The goal is the pressure at which AlSb (zinc blende) has a Poisson's ratio of 0.3542, to within 0.0040. Each run uses PBEsol in Quantum ESPRESSO. Runs are possible only at 0, 2, 4 and 8 GPa.

The first setting tried is 0 GPa. It yields 0.2700. The result is too low, and the first run sat at the edge of the range. So only one direction is left. Running 4 GPa gives 0.3187. A straight line through the last two results points to 6.9 GPa. The nearest setting we can use is 8 GPa. It gives 0.3531. The target is 0.3542, and this result lies within the tolerance. We stop here.